**Search over share of Ge replaced by Si for a target transverse speed of sound in Mg2Ge (antifluorite)**

Using VASP with PBEsol, we look for the share of Ge replaced by Si at which the transverse speed of sound of Mg2Ge (antifluorite) comes to 4.3 km/s, to within 0.1 km/s. At settings other than 0, 25, 50, 75 and 100 %, no runs can be done.

First run: 50 %, giving 4.1 km/s. That is too low, and one run does not show which way to go, so a second run follows at 25 %. It gives 3.9 km/s. A straight line through the last two runs reaches the target at about 75 %. The nearest available setting, 75 %, gives 4.4 km/s. This falls within the tolerance, so the search for 4.3 km/s ends with three runs.